# Screening crystals of space group P-43m for a target density

Target: a density of 5.997 g/cm³ within 0.200 g/cm³, among 10 crystals of space group P-43m. Each candidate is calculated in turn with PET-OMAD-S in UPET 0.3.1. Each candidate with its mean atomic mass, known beforehand:

```
candidate,mean atomic mass (u)
Li4Al4Si3Ge,24
Hg4Te3Se,158
In4Sb3N,105
Hf3TiO8,59
Mg3Sb2As4,68
Al3InSb4,85
Si4Ge3Sn,56
AlGa3P4,45
HgPb3Se4,142
SiC7,14
```

Earlier results for crystals of space group P-43m show that a higher mean atomic mass mostly goes with a higher density. This guides the choice of candidates.

Starting with AlGa3P4: density 3.700 g/cm³. Below the target, so a higher mean atomic mass is tried next. Al3InSb4, at 85 u, gives 4.671 g/cm³. Linear estimate: mean atomic mass of about 140 u. Closest remaining candidate HgPb3Se4 (142 u) gives 6.551 g/cm³. Above the target, so a lower mean atomic mass is tried next. In4Sb3N, at 105 u, gives 6.069 g/cm³. Match found after four runs: this crystal meets 5.997 g/cm³ within tolerance.